Adjusting the biaxial strain in the (0001) plane to obtain a chosen density for Sc3AlIn2N6 (P3m1)

To find the biaxial strain in the (0001) plane at which Sc3AlIn2N6 (P3m1) has a density of 5.758 g/cm³, within 0.010 g/cm³, a series of PBEsol calculations was run in VASP. Runs can be performed at -0.75, 0, +0.75 and +1.5 %, and at no settings in between.

The search begins at 0 %, with a result of 5.889 g/cm³.

At this point the result is too high. It is known that stretching a crystal usually lowers its density. This points the search toward +1.5 %, where the value is 5.757 g/cm³. This is within the tolerance of the target, so the search ends here.